**Control of the Drude plasma energy of Ta (bcc) by biaxial strain in the (001) plane**

r2SCAN calculations with the unnamed plane-wave code locate the biaxial strain in the (001) plane giving Ta (bcc) a Drude plasma energy of 8.74 eV (tolerance 0.02 eV). The accessible settings are restricted to 0, +1, +2 and +3 %.

The first run, at 0 %, gives 8.84 eV.

The first run, at an extreme setting, gave a value too high, so only settings on one side remain. +1 % is next and gives 8.74 eV. This satisfies the tolerance, and the search is complete after two runs.